Selecting among crystals that contain vanadium by density

To find a crystal with a density of 5.870 g/cm³ within 0.300 g/cm³ among 13 crystals that contain vanadium, candidates are calculated one after another with PBE in ABINIT.

Each candidate comes with a known mean atomic mass, listed here.

```
candidate           mean atomic mass (u)
SrV2O6 (Fm-3m)                      31.7
TaVMo2C4 (R3m)                      59.0
VN (WC type)                        32.5
ScVSi2O8 (I-4m2)                    23.3
TaV (R-3m)                         115.9
NbV (CsCl type)                     71.9
NbVP2 (Imm2)                        51.4
VInO4 (Cmmm)                        38.3
MgV2O6 (Fm-3m)                      24.7
VMn (CsCl type)                     52.9
Ta2VN3 (P-62m)                      75.8
TaV2 (cubic Laves)                  94.3
VGaSi2O8 (I-4m2)                    25.4
```

Earlier results show a trend among crystals that contain vanadium: the mean atomic mass and the density mostly rise together, so a higher mean atomic mass points to a higher density. The candidates are chosen accordingly.

The search opens with TaVMo2C4, at 9.499 g/cm³. The value is too high, which points to a lower mean atomic mass. The next candidate, ScVSi2O8 at 23.3 u, gives 3.825 g/cm³. A straight line through the last two results puts the target at a mean atomic mass of about 36.2 u. Of the remaining candidates, VInO4 comes nearest with 38.3 u and gives 5.468 g/cm³. Following a straight line through the two latest results, the target lies at a mean atomic mass near 42.0 u, so NbVP2 (51.4 u), the nearest remaining candidate, is tried and gives 5.798 g/cm³. This is the crystal that matches 5.870 g/cm³, found after four runs.